The task is to find the pressure at which the density of CoSbO3 (P4mm) reaches 7.238 g/cm³, within 0.030 g/cm³. This is answered by calculations with PET-OMAD-S in UPET. A run may be performed at each of the settings 0, 3, 6 and 9 GPa, but at no other setting.

Starting at 6 GPa, the calculation gives 7.303 g/cm³.

It is known that pressure raises the density. As the value so far is too high, the next setting lies on the side this indicates, and the run at 0 GPa gives 6.960 g/cm³.

Since the results at 0 GPa and 6 GPa enclose the target, 3 GPa is chosen next, between the two. The result is 7.147 g/cm³.

Neither 3 GPa nor 6 GPa gives a result within the tolerance, although the target of 7.238 g/cm³ lies between them and they are neighbours among the available settings. The nearer one is 6 GPa, with 7.303 g/cm³. By linear interpolation, the target would be reached at about 4.8 GPa.